### Finding the biaxial strain in the (0001) plane that gives ZrSiC2 (P6_3mc) a chosen band gap

For ZrSiC2 (P6_3mc), we look for the biaxial strain in the (0001) plane that gives a band gap of 0.761 eV, to within 0.008 eV. Each run is an LDA calculation in Quantum ESPRESSO. Before these calculations, the structures were relaxed with a different method, PBEsol. Only the settings 0, +1, +2 and +3 % are open to calculation, and no values in between can be tried.

At +2 %, the starting point, the result is 0.866 eV.

We are above the target, and one run cannot show the way. A second run, at +3 %, gives 0.919 eV.

By a straight-line estimate from the two latest runs, we need about 0.0 %. The closest setting is 0 %, which gives 0.766 eV.

The run at 0 %, with 0.766 eV, meets the target, and we stop after three runs.